A hunt through crystals with the rock-salt structure for a given degree of spin polarisation near the Fermi level

We look among 10 crystals with the rock-salt structure for a degree of spin polarisation near the Fermi level of 89.0 %, within 2.0 %. The degree of spin polarisation near the Fermi level is computed for a single candidate at a time, using LDA in VASP 6.6.1. Earlier calculations give the mean nearest-neighbour distance of each candidate. The table lists them.

```
candidate  mean nearest-neighbour distance (Å)
ErAs                                      2.83
MnTe                                      2.73
SmTe                                      3.13
DyAs                                      2.84
TbAs                                      2.85
FeO                                       2.09
MnSe                                      2.55
CrN                                       2.00
CeTe                                      3.10
GdN                                       2.44
```

For crystals with the rock-salt structure, earlier results point one way. When the mean nearest-neighbour distance is larger, the degree of spin polarisation near the Fermi level is mostly higher too. That helps decide which candidate to try.

1. First up is CrN, with a degree of spin polarisation near the Fermi level of 13.5 %.
2. That is too low. So the next crystal should have a larger mean nearest-neighbour distance. We pick CeTe, with 3.10 Å. It gives 68.8 %.
3. To bring the value up, we need a larger mean nearest-neighbour distance. SmTe has 3.13 Å and gives 96.6 %.

The search has not found the crystal it was after. Its mean nearest-neighbour distance should be between 3.10 Å and 3.13 Å, judging by the results so far and by the rule that steered the search. None of the candidates not yet tried lies there. The nearest result was for SmTe, at 96.6 %.